Using VASP 6.6.1 with PBEsol, the maximum atomic spin moment is calculated for one of 10 films that contain chromium after another, until one comes within 0.1 μB of 2.6 μB. From earlier calculations, the candidates have the following values of mean nearest-neighbour distance.

| candidate | crystal structure | film | mean nearest-neighbour distance (Å) |
|---|---|---|---|
| Nb2MnCrP2(100) | Pmn2_1 | 7.0 Å | 2.375 |
| Cr3Te2Se(11-20) | P-6m2 | 5.7 Å | 2.621 |
| Cr2SeO3(100) | – | 9 Å, Se at the surface | 1.920 |
| MnCrTe2(10-10) | P-3m1 | 7.1 Å | 2.741 |
| CrFe2(001) | Fmmm | 5.9 Å | 2.384 |
| CrAgTe2(11-20) | P-3m1 | 6.3 Å | 2.681 |
| CrCo2Si(110) | Heusler | 7.9 Å | 2.327 |
| CrAgTeSe(11-20) | R3m | 8.6 Å | 2.465 |
| NbCrC2(001) | – | 9 Å, Cr at the surface | 2.041 |
| NaCrS2(11-20) | R-3m | 5.3 Å | 2.387 |

Among films that contain chromium, a larger mean nearest-neighbour distance has mostly gone with a larger maximum atomic spin moment in earlier results. That is a useful guide for picking the next candidate.

The first candidate is MnCrTe2(10-10), and its maximum atomic spin moment comes out as 3.7 μB.

That is above the target. Next comes Nb2MnCrP2(100), with a smaller mean nearest-neighbour distance of 2.375 Å, and it gives 3.0 μB.

Since the result is above the target, a crystal with a smaller mean nearest-neighbour distance comes next. CrCo2Si(110), at 2.327 Å, gives 2.6 μB.

That matches 2.6 μB within the tolerance, so this crystal is the one sought, found after three runs.